**Finding a crystal with a wanted minimum direct gap among crystals of space group C2**

The aim is to find, among 14 crystals of space group C2, a crystal whose minimum direct gap is 1.35 eV within 0.10 eV. Each candidate is calculated in turn with PBEsol in GPAW. The calculations start from structures already relaxed with PBE.

The table gives the mean atomic mass, already known, for every candidate.

| candidate | mean atomic mass (u) |
|---|---|
| Bi2AsPO8 | 54 |
| Al3SbAs2O12 | 30 |
| In2HgAs2Br2 | 106 |
| LaB3O6 | 27 |
| CdHg2Te3 | 149 |
| Sb2AsPO8 | 40 |
| CdHgS2 | 94 |
| Ti2GeO6 | 29 |
| In2AsPO8 | 39 |
| ZnGa4HgS8 | 57 |
| LiScAs2O7 | 29 |
| Si2SnO6 | 30 |
| NaGaP2S7 | 34 |
| SiSn2CO8 | 34 |

Among crystals of space group C2, a higher mean atomic mass mostly goes with a smaller minimum direct gap, according to earlier results. The choice of candidate follows this.

LaB3O6 comes first. Its minimum direct gap is 4.90 eV. The result is too high. Next is In2HgAs2Br2, whose mean atomic mass is higher at 106 u, and it gives 1.37 eV. This crystal is the one that was looked for, so the search ends here.